For ZrWC2 (P-6m2), the biaxial strain in the (0001) plane required to bring the maximum zone-centre phonon frequency without LO shift to 684.9 cm⁻¹, within 2.0 cm⁻¹, was established by a series of PBEsol calculations with GPAW. No runs are possible at settings other than -2, -1, 0, +1 and +2 %.

A value of 698.1 cm⁻¹ resulted from the initial run at 0 %. The first result is above the target, so a second point at -1 % was calculated to find the direction of change. A value of 709.4 cm⁻¹ was obtained.

The target is reached at about +1.2 % according to a straight line through the last two results. At +1 %, the closest available setting, 684.5 cm⁻¹ was found. The target of 684.9 cm⁻¹ is thus met within the tolerance, and the search was concluded after three runs.